The task is set for H2C11OF4 (P-1). At which pressure does its lattice parameter c come to 14.110 Å, within 0.030 Å? Calculations with r2SCAN+D3(BJ) in the unnamed code are used to answer this. Available settings: 0, 2, 4 and 6 GPa. No other settings can be run.

The first run is made at 0 GPa. It gives 14.537 Å.

4 GPa is chosen next. The reason is that the current value is too high and pressure usually shortens the lattice parameters. The run at 4 GPa gives 14.112 Å.

The target of 14.110 Å is therefore reached within the tolerance. The search stops here.